### Selecting from crystals of space group P31m a crystal with a required longitudinal speed of sound

The question in this section is which of 8 crystals of space group P31m has a longitudinal speed of sound of 4.225 km/s, to within 0.100 km/s. The longitudinal speed of sound was calculated one candidate at a time with PET-OMAD-S in UPET 0.3.1. The volume per atom of each candidate is already known from earlier calculations and is listed in the table below.

```json
[
  {"candidate": "Zn6TeS5", "volume per atom (Å³)": 20.5},
  {"candidate": "MgZn5Te3S3", "volume per atom (Å³)": 24.1},
  {"candidate": "TiTaN", "volume per atom (Å³)": 12.5},
  {"candidate": "AlB5N6", "volume per atom (Å³)": 6.5},
  {"candidate": "In6Sb3AsP2", "volume per atom (Å³)": 30.3},
  {"candidate": "Al2In3BN6", "volume per atom (Å³)": 12.0},
  {"candidate": "Al6P5N", "volume per atom (Å³)": 18.3},
  {"candidate": "NbV5C3", "volume per atom (Å³)": 11.1}
]
```

In earlier results for crystals of space group P31m, the volume per atom and the longitudinal speed of sound mostly move in opposite directions, with a larger volume per atom going with a lower longitudinal speed of sound, and this guided the choice.

The search started with AlB5N6, giving a longitudinal speed of sound of 14.019 km/s. The value is above the target, so the next candidate has a larger volume per atom. This is In6Sb3AsP2 (30.3 Å³), which gives 3.757 km/s. As this is too low, a crystal with a smaller volume per atom was needed, and MgZn5Te3S3, at 24.1 Å³, gives 4.198 km/s. This is within the tolerance, so this crystal is the one that was being looked for.